### Locating a target in-plane stress for InCuSe2 (I-42d) by scanning the biaxial strain in the (001) plane

At which biaxial strain in the (001) plane does InCuSe2 (I-42d) attain an in-plane stress of 0.74 GPa, within 0.08 GPa? PET-OMat-S+D3(BJ) calculations in UPET address this. The accessible settings are limited to -1.5, -0.75, +0.75 and +1.5 %.

The first run, at -1.5 %, gives -0.83 GPa. At this stage the result is too low. It is known that more stretching needs more tensile stress. The search therefore moves to -0.75 %, which yields -0.40 GPa. The linear estimate from the last two runs is about +1.24 %. At +1.5 %, nearest to it, the result is 0.74 GPa. The result agrees with the target of 0.74 GPa within the tolerance, and the search is complete.

The table below collects every run reported here, ordered as carried out.

```
strain (%),in-plane stress (GPa)
-1.5,-0.83
-0.75,-0.40
1.5,0.74
```